Which of the films that contain oxygen has the wanted electron affinity?

Which crystal has an electron affinity of 4.5 eV, within 0.1 eV? There are 11 films that contain oxygen to choose from. We calculate the electron affinity for one at a time, with rSCAN in GPAW. The atomic positions and cells had already been relaxed with PBEsol. The table lists the band gap for each candidate. These values come from earlier calculations.

\begin{tabular}{lrrr}
\hline
candidate & crystal structure & film & band gap (eV) \\
\hline
Al2O3(001) & C2/m & 10.9 Å & 3.45 \\
Ga2O3(0001) & R-3c & 4.5 Å & 3.01 \\
Lu2O3(0001) & P-3m1 & 5.7 Å & 3.98 \\
ZnO(001) & rock salt & 6.4 Å & 1.28 \\
LiAlO2(001) & P4\_12\_12 & 9.4 Å & 4.49 \\
TiO2(100) & P4\_2/mnm & 6.9 Å & 2.54 \\
GaInO3(0001) & R-3 & 18.8 Å & 2.32 \\
HfO2(100) & P4\_2/nmc & 10.7 Å & 4.28 \\
Sc2GaInO6(10-10) & P-3m1 & 8.7 Å & 2.52 \\
AlGaO3(100) & C2/m & 11.8 Å & 3.97 \\
GaInCu2O4(10-10) & P-3m1 & 10.9 Å & 0.63 \\
\hline
\end{tabular}

Among films that contain oxygen, a larger band gap mostly goes with a smaller electron affinity. This is known from earlier results, and it guides our choice.

First we calculate LiAlO2(001). This gives 2.2 eV. The value is below the target. The next candidate should have a smaller band gap. We take ZnO(001), whose band gap is 1.28 eV. The result is 4.0 eV. The value falls short of the target. Next is GaInCu2O4(10-10), with a smaller band gap, namely 0.63 eV. The calculation gives 4.5 eV. This matches the target of 4.5 eV, so this crystal is the answer.